Matching a required minimum direct gap of Al2GaAs3 (P3m1) through the biaxial strain in the (11-20) plane

For Al2GaAs3 (P3m1), the biaxial strain in the (11-20) plane was varied to bring the minimum direct gap to 1.12 eV, within 0.02 eV. Each run was a PBEsol+D3 calculation in SIESTA 5.4.2. We were able to run the calculations at 0, +0.8, +1.6 and +2.4 % and at no other settings.

At 0 %, the first calculation gave 1.24 eV. With the first result too high at the outermost setting, only one direction was left to search. I then ran +1.6 %, and it gave 0.98 eV. A linear estimate from the last two runs put the target at about +0.74 %. The closest setting available was +0.8 %, and the run there gave 1.12 eV. As this was close enough to 1.12 eV, the search was finished.

All the runs described above are listed in the table below, in the order in which they were carried out.

| strain (%) | minimum direct gap (eV) |
|---|---|
| 0 | 1.24 |
| 1.6 | 0.98 |
| 0.8 | 1.12 |